For Zn5Te4Se (Cm), the strain along [001] under uniaxial stress was sought at which the minimum direct gap equals 1.53 eV to within 0.01 eV, using VASP with r2SCAN. Calculations are available only at 0, +1, +2 and +3 %.

An initial calculation at 0 % resulted in 1.64 eV. The first run was made at the extreme end of the available settings, and its result was too high. Only settings on one side therefore remain, and +2 % was taken next. It gave 1.52 eV.

The required value of 1.53 eV is reproduced within the tolerance. No further settings were tried. An exact value of 1.53 eV would be expected at approximately +1.83 %, by interpolation between the runs.